The aim is to find the share of Si replaced by Ge at which Si4PbC5 (R3m) has a lattice parameter c of 39.70 Å, within 0.07 Å. Method: PBEsol in the unnamed plane-wave code. Calculations can be done at 0, 25, 50, 75 and 100 % and at no other setting.

A run at 50 % yields 40.37 Å. The result is too high, and a single run cannot tell which way to move. At 75 % it is 40.69 Å. Wrong direction. The next run is on the other side, at 0 %, with 39.69 Å. Close enough to the target. Search finished after three runs.